# Selection among crystals of space group Cmcm by density

We search 11 crystals of space group Cmcm for a density of 2.555 g/cm³, allowing a tolerance of 0.100 g/cm³. Each candidate is treated individually with SIESTA at the LDA level.

For every candidate, the mean atomic mass is available beforehand and is summarized in the table.

| candidate | mean atomic mass (u) |
|---|---|
| PbS | 119.63 |
| HfB | 94.65 |
| Sn2IF3 | 70.22 |
| SnS | 75.38 |
| ZrAl | 59.10 |
| ZrGa2 | 76.89 |
| CaSi | 34.08 |
| PbTe | 167.40 |
| VGa | 60.33 |
| PbSe | 143.09 |
| BaGe | 104.98 |

Among crystals of space group Cmcm, previous calculations indicate that a higher mean atomic mass generally accompanies a higher density, and the selection is made accordingly. The first candidate is VGa, with a calculated density of 7.455 g/cm³. The value lies above the target. The next candidate, CaSi, has a lower mean atomic mass of 34.08 u and gives 2.544 g/cm³. Its result meets the target of 2.555 g/cm³, so this is the crystal that was looked for.